This record addresses the following question: at which pressure does the density of Al2CoCu (P4/mmm) reach 6.033 g/cm³, within 0.020 g/cm³? The answer is determined by calculations with PBE in Quantum ESPRESSO. Results exist for the settings 0, 2, 4 and 8 GPa only. Intermediate settings were not computed.

The first run, at 8 GPa, gives 6.187 g/cm³. As pressure raises the density, and the value obtained so far was too high, the search continued with 2 GPa. The result was 5.965 g/cm³. A linear estimate from the last two results places the target near 3.8 GPa. The closest setting, 4 GPa, gives 6.043 g/cm³. As the result falls within the tolerance, the search is complete.

All of the runs described in this section appear in the table below, ordered as they were performed.

| pressure (GPa) | density (g/cm³) |
|---|---|
| 8 | 6.187 |
| 2 | 5.965 |
| 4 | 6.043 |